## Adjustment of share of In replaced by Al to reach the required volume per atom of In4BP5 (Cm)

At which share of In replaced by Al does the volume per atom of In4BP5 (Cm) come to 18.5 Å³, within 0.2 Å³? Calculations with r2SCAN in VASP answer this. Only the settings 0, 25, 50, 75 and 100 % can be run.

The search starts at 50 %, which gives 20.3 Å³.

The value is too high, and the direction of change is not yet known. A second run at 0 % gives 22.4 Å³.

By a linear estimate, the target lies at about 93 %. Running at the nearest available setting, 100 %, gives 18.6 Å³.

The target of 18.5 Å³ is met within tolerance, and the search stops here.